Among 11 crystals that contain iodine, one with a minimum direct gap of 1.75 eV is sought. The tolerance is 0.09 eV. Candidates are calculated one after another with AM05 in VASP 6.6.1. A prior relaxation with PBEsol provided the structures for these calculations. The mean atomic mass is known for all candidates. The table lists it.

| candidate | structure | mean atomic mass (u) |
|---|---|---|
| TlPbI2Br | P2_1/m | 149.06 |
| Tl3IBr2 | P-6m2 | 149.97 |
| CsPbI3 | cubic perovskite | 144.16 |
| CsPbI3 | Amm2 | 144.16 |
| Sr2IN | R-3m | 79.04 |
| CsPbI3 | Pnma | 144.16 |
| TlPbI2Br | Pmmm | 149.06 |
| TlPbI2Br | P4/mmm | 149.06 |
| CaH12I2O6 | P321 | 19.14 |
| CsRbIBr | P4/mmm | 106.30 |
| PbIF | P4/nmm | 117.70 |

Within crystals that contain iodine, the minimum direct gap is mostly smaller where the mean atomic mass is higher. This rule from earlier results directs the search. Candidate 1 is Sr2IN, with a minimum direct gap of 1.87 eV. The value is above the target. The next candidate should have a higher mean atomic mass. CsRbIBr has 106.30 u, and it gives 4.04 eV. CsRbIBr does not follow the rule of thumb. Its result lies further from the target. Clearly the mean atomic mass is not the whole story, and the search continues. With the value too high, TlPbI2Br (P2_1/m) is tried next for its higher mean atomic mass of 149.06 u. Result: 1.75 eV. The tolerance is met. The search ends after three runs.